What biaxial strain in the (11-20) plane brings the band gap of MgHCl (P6_3/mmc) to a target value

The question is at which biaxial strain in the (11-20) plane the band gap of MgHCl (P6_3/mmc) reaches 6.664 eV, within 0.010 eV. I answered it with calculations using GLLB-SC in GPAW. The crystal structures had been relaxed with r2SCAN before these calculations. The available runs are at 0, +0.75, +1.5 and +2.25 %, and computing at any other setting was not possible.

Starting at +0.75 %, the result is 6.630 eV.

That is too low, and one run doesn't show which way to go, so the second run is at +1.5 %. It gives 6.567 eV.

The last two results, joined by a straight line, hit the target at roughly +0.35 %. So next is 0 %, giving 6.694 eV.

The search ends without a match. Results for 0 % and +0.75 % bracket 6.664 eV, yet both miss the tolerance. Of the two, 0 % is closer (6.694 eV). A linear estimate puts the target at about +0.35 %.